Pressure and the mean nearest-neighbour distance of TaWMo2C4 (P3m1): locating a target value

Find the pressure for which the mean nearest-neighbour distance of TaWMo2C4 (P3m1) equals 2.192 Å, within 0.001 Å. The calculations use MACE-MPA-0 and run in MACE 0.3.16. The runs can be done at 0, 1.5, 3 and 4.5 GPa. No other settings are possible.

The first run is at 4.5 GPa. It gives 2.190 Å. We have a value that is too low. It is known that pressure usually brings the atoms closer together. This points to 1.5 GPa as the next setting. That run gives 2.195 Å. Fit a straight line to the last two points. The target falls at about 3.3 GPa. So the next run is at 3 GPa. It gives 2.192 Å. This value is close enough to the target of 2.192 Å. The search stops here.

The next table sums up every run described above. The order is the order of the runs.

| pressure (GPa) | mean nearest-neighbour distance (Å) |
|---|---|
| 4.5 | 2.190 |
| 1.5 | 2.195 |
| 3 | 2.192 |